The question considered is which of 10 films that contain titanium reaches an electron affinity of 3.48 eV, with a tolerance of 0.06 eV. The electron affinity is computed candidate by candidate, with LDA+U in SIESTA. Structural relaxation was carried out separately, with PBEsol, before the properties were computed.

Each candidate's band gap has already been calculated. The values are given in the table below.

| candidate | crystal structure | film | band gap (eV) |
|---|---|---|---|
| ZrTiO4(100) | I-4m2 | 7.8 Å | 3.16 |
| TiO2(10-11) | P3_121 | 7.8 Å | 3.74 |
| MgTiO3(11-20) | R-3 | 10.1 Å | 3.19 |
| Ti2O3(100) | Pnma | 3.9 Å | 0.48 |
| TiSiO4(100) | Cmmm | 9.4 Å | 0.98 |
| TiGeO4(100) | Pmn2_1 | 8.7 Å | 2.06 |
| MgTi2O5(001) | Cmcm | 15.0 Å | 2.59 |
| HfTiO4(110) | Pmc2_1 | 3.6 Å | 4.07 |
| Sr2ZrTiO6(100) | I4/m | 8.4 Å | 3.26 |
| Sr2HfTiO6(100) | I4/m | 5.6 Å | 3.89 |

Among films that contain titanium, a larger band gap has mostly gone with a smaller electron affinity in earlier results, and the search uses this as a guide.

The first candidate is TiGeO4(100), with an electron affinity of 4.43 eV. The value is above the target. Next comes a crystal with a larger band gap: MgTiO3(11-20), at 3.19 eV. Its result is 3.77 eV. The straight line through the two most recent results reaches the target at a band gap of about 3.69 eV. TiO2(10-11), whose band gap of 3.74 eV is nearest, yields 4.32 eV. The result for TiO2(10-11) moved away from the target, contrary to the rule of thumb. The band gap therefore does not determine the outcome alone. To bring the result down, a crystal with a larger band gap is chosen, namely HfTiO4(110) at 4.07 eV, and it yields 3.48 eV. The search therefore ends with this crystal, having required four runs in total.